To find which of 15 crystals that contain sulfur has a minimum direct gap of 0.64 eV within 0.10 eV, I calculated the minimum direct gap for one candidate at a time with PBE in VASP 6.6.1. The table below gives the known mean atomic mass of each candidate.

```
candidate   structure  mean atomic mass (u)
ZnCd5Se5S          Pm                  87.9
Be3CdS4          P3m1                  33.5
AlGaIn6S8        Amm2                  65.1
MgS               R3m                  28.2
RbK5S6           Amm2                  39.4
ZrSO5            Pnma                  29.0
Cd3HgS4            Cm                  83.3
Mg2ZnCdS4          Pm                  44.3
SnPb4S5        I4/mmm                 110.8
MgPb4Se2S3         Cm                 110.7
GaTlTeS            Pm                 108.4
Zn4SeS3           R3m                  54.6
Cd4Te3S         P-4m2                 108.1
AgS              Pnma                  70.0
ZrTiS4           P2_1                  44.6
```

Looking at earlier results for crystals that contain sulfur, the ones with a higher mean atomic mass mostly show a smaller minimum direct gap, so the mean atomic mass serves as a guide in the choice.

First up is Cd4Te3S, with a minimum direct gap of 0.51 eV. The result is below the target, so I moved to a crystal with a lower mean atomic mass, namely ZnCd5Se5S (87.9 u). That gives 0.51 eV. Too low. A lower mean atomic mass should help, so Cd3HgS4 is next, with a mean atomic mass of 83.3 u, and it gives 0.62 eV. Cd3HgS4 meets the target with 0.62 eV, after three runs.